### Search among crystals that contain lithium for a given effective electron mass

Which of 14 crystals that contain lithium comes to an effective electron mass of 0.342 mₑ, within 0.010 mₑ? Calculations with PBEsol in FLEUR, made one candidate at a time, answer this. The structures used here had previously been relaxed with PBE. For each candidate, the band gap was already available from earlier calculations. These values are as follows.

| candidate | structure | band gap (eV) |
|---|---|---|
| NaLi7O4 | P-43m | 4.336 |
| Li2TaNbO6 | R-3 | 2.768 |
| Li2Se | antifluorite | 2.841 |
| BaLiPdH3 | P6_3/mmc | 1.239 |
| LiAgBrCl | P4/mmm | 0.909 |
| Cs2LiYCl6 | Fm-3m | 4.847 |
| LiCl | rock salt | 6.075 |
| LiGaC | P6_3/mmc | 1.053 |
| Li2PdH4 | I4/mmm | 1.247 |
| LiBeBi | P4/nmm | 0.343 |
| Li2GaInO4 | P-3m1 | 1.963 |
| Li6AgBiO6 | R-3m | 0.558 |
| Na3LiI4 | P-43m | 3.734 |
| LiCuIBr | R3m | 1.088 |

In earlier results for crystals that contain lithium, those with a larger band gap mostly had a larger effective electron mass. I relied on this when choosing the next candidate. A first calculation for Li6AgBiO6 gave 0.317 mₑ. As the result was below the target, the next candidate needed a larger band gap. LiAgBrCl, with 0.909 eV, gave 0.268 mₑ. Against expectation, LiAgBrCl moved the value away from the target, and the band gap is therefore not the whole story. To bring the value up, I chose Li2PdH4, whose band gap is larger at 1.247 eV. Its result was 0.339 mₑ. This crystal is the one that was sought, and the search ended after three runs.